Search among carbon interstitials for a given defect formation energy

Which of 10 carbon interstitials has a defect formation energy of 1.4 eV, within 0.1 eV? We calculate the defect formation energy for one candidate at a time with PET-OMat-S in UPET 0.3.1. The following table gives the known maximum shift of a host atom of the candidates. All values are from earlier calculations.

```
candidate,crystal structure,defect,max. shift of a host atom (Å)
Mn3W3C,Fd-3m,"C interstitial, cell of 29 atoms",0.5
MoN,P6_3/mmc,"C interstitial, cell of 33 atoms",0.9
W2MoN3,P-6m2,"C interstitial, cell of 25 atoms",0.5
Zr3Mo3Bi2,R32,"C interstitial, cell of 33 atoms",0.3
WMoN2,P3m1,"C interstitial, cell of 37 atoms",1.1
Ca4In2N,I4_1/amd,"C interstitial, cell of 29 atoms",0.8
YB2,P6/mmm,"C interstitial, −1% biaxial strain in the (0001) plane, cell of 37 atoms",0.5
Zr2HfN3,P-3m1,"C interstitial, cell of 37 atoms",0.7
Ta4Co2N,Fd-3m,"C interstitial, cell of 29 atoms",0.1
Ti3WCN,Imm2,"C interstitial, cell of 31 atoms",0.1
```

Among carbon interstitials, a larger maximum shift of a host atom mostly goes with a higher defect formation energy. Earlier results show this, and the search uses it.

We start with the C interstitial in Zr3Mo3Bi2. It gives 0.3 eV. The result is below the target. Next is the C interstitial in Mn3W3C, whose maximum shift of a host atom is larger, at 0.5 Å. It gives 1.5 eV. This crystal meets the target of 1.4 eV. The search ends here.